Using PBE in CP2K 2026.2, I searched for the pressure that gives AlGa2InSb2As2 (Cm) a volume per atom of 28.294 Å³, within 0.050 Å³. Runs were possible only at 0, 0.5, 1 and 2 GPa, so the answer is limited to these settings.

At 0 GPa, the first result is 28.555 Å³.

Because pressure lowers the volume per atom and the current value is too high, the next setting to try is 0.5 GPa. It gives 28.274 Å³.

It meets the target of 28.294 Å³ within the tolerance, so I made no further runs.